Biaxial strain in the (001) plane at which MnFe2Ni9 (P4/mmm) attains the wanted density

The biaxial strain in the (001) plane at which the density of MnFe2Ni9 (P4/mmm) reaches 8.59 g/cm³ within 0.01 g/cm³ is sought. It is determined by MEAM calculations with LAMMPS. The settings available for runs are limited to -1, -0.5, 0, +0.5 and +1 %.

The first run, at +0.5 %, gives 8.51 g/cm³. It is known that stretching a crystal usually lowers its density. With the current value too low, 0 % was therefore chosen next, and 8.55 g/cm³ was obtained.

A linear estimate from the last two runs puts the target near -0.50 %. At -0.5 %, the closest setting available, 8.59 g/cm³ is obtained. Since the target is reached within the tolerance, the search is complete.